Finding a given minimum direct gap among crystals of space group P-4m2

Calculations with PBEsol in CP2K are used, one candidate at a time, to find which of 13 crystals of space group P-4m2 reaches a minimum direct gap of 2.4 eV, allowing 0.1 eV. For each candidate the mean nearest-neighbour distance is already known from earlier calculations, and these values are collected in the following table.

| candidate | mean nearest-neighbour distance (Å) |
|---|---|
| AlBN2 | 1.70 |
| Cs2K3LiTeO2 | 2.57 |
| NbInO4 | 2.03 |
| Si3Sn | 2.45 |
| MgZnSe2 | 2.50 |
| Al2AsP | 2.41 |
| YGaN2 | 2.07 |
| NaZnCuTe2 | 2.73 |
| MgZnTe2 | 2.70 |
| LuTaO4 | 2.07 |
| ScZnInC2 | 2.25 |
| MgZnO2 | 1.99 |
| NaMgCuTe2 | 2.82 |

Among crystals of space group P-4m2, a larger mean nearest-neighbour distance has generally gone together with a smaller minimum direct gap in earlier results, which helps to decide which candidate to try.

1. The crystal YGaN2 comes first, and its minimum direct gap turns out to be 1.7 eV.
2. Since the result lies below the target, the next candidate should have a smaller mean nearest-neighbour distance. The crystal AlBN2, with 1.70 Å, gives 2.9 eV.
3. To bring the result down, a crystal with a larger mean nearest-neighbour distance is needed, and MgZnO2, with a mean nearest-neighbour distance of 1.99 Å, gives 1.7 eV.

After three runs, the closest result remains that of AlBN2, at 2.9 eV. The search rule and the values obtained so far indicate that the wanted crystal has a mean nearest-neighbour distance between 1.70 Å and 1.99 Å, and as no untried candidate lies in that range, the search ends without a match.